Finding the biaxial strain in the (001) plane that gives ZrHfSi2O8 (I-4m2) a chosen volume per atom

We want to find the biaxial strain in the (001) plane at which ZrHfSi2O8 (I-4m2) has a volume per atom of 10.921 Å³, give or take 0.030 Å³. To get there we run PET-MAD-S 1.6 calculations in UPET 0.3.1. The list of possible settings is short: -0.8, 0, +0.8 and +1.6 %. Nothing outside that list can be run.

Starting at 0 %, we get 10.867 Å³. The value so far is too low. We know that stretching a crystal usually gives it more volume, so the next setting should be on the side this points to. That is +1.6 %, and it gives 11.117 Å³.

We know the answer lies somewhere between 0 % and +1.6 %. So we pick +0.8 % in that range and get 10.992 Å³. No setting hits the target here. The neighbours 0 % and +0.8 % bracket 10.921 Å³, yet both miss by more than the tolerance. The nearest result comes from 0 %, at 10.867 Å³, and a straight line between the two puts the crossing near +0.35 %.